## A screen of crystals of three elements by minimum direct gap

The goal was to find, among 12 crystals of three elements, a crystal with a minimum direct gap of 0.4 eV, give or take 0.1 eV. Candidates were calculated one by one with PBE in VASP 6.6.1.

The formation energy of the candidates had been calculated before, and the values appear in the table below.

```json
[
  {"candidate": "ZrTiS4", "structure": "P2_1", "formation energy (eV/atom)": -1.3000},
  {"candidate": "Al3InN4", "structure": "Pm", "formation energy (eV/atom)": -0.9676},
  {"candidate": "TiSiO4", "structure": "P-6m2", "formation energy (eV/atom)": -2.9249},
  {"candidate": "ZnSiS3", "structure": "R3c", "formation energy (eV/atom)": -0.3807},
  {"candidate": "K6AsP", "structure": "P-6m2", "formation energy (eV/atom)": -0.2760},
  {"candidate": "Cd3TeSe2", "structure": "Imm2", "formation energy (eV/atom)": -0.5601},
  {"candidate": "Na3LiI4", "structure": "P-43m", "formation energy (eV/atom)": -1.3223},
  {"candidate": "MoS3O12", "structure": "R-3", "formation energy (eV/atom)": -0.6493},
  {"candidate": "Al5SbP4", "structure": "Imm2", "formation energy (eV/atom)": -0.5003},
  {"candidate": "Rb5AuSb2", "structure": "R-3m", "formation energy (eV/atom)": -0.4488},
  {"candidate": "Cs5RbBr6", "structure": "P2/m", "formation energy (eV/atom)": -1.8255},
  {"candidate": "Mg3ZnO4", "structure": "R-3m", "formation energy (eV/atom)": -2.3714}
]
```

For crystals of three elements, earlier results suggested that a higher formation energy usually meant a smaller minimum direct gap, so the search followed that lead.

The search began with ZrTiS4, which gave 0.7 eV.

The value was too high, pointing to a higher formation energy. The next candidate, Al3InN4 with −0.9676 eV/atom, gave 2.0 eV.

The result for Al3InN4 moved away from the target, against the rule of thumb, so the formation energy was not all that counted. The search went on. With the result too high, the next pick was K6AsP, whose formation energy was higher at −0.2760 eV/atom. It gave 0.2 eV.

A linear estimate from the last two results pointed to a formation energy of roughly −0.3528 eV/atom. The closest candidate left was ZnSiS3 (−0.3807 eV/atom), which gave 0.4 eV.

The calculation for ZnSiS3 gave 0.4 eV, within the tolerance, so the search ended there after four runs.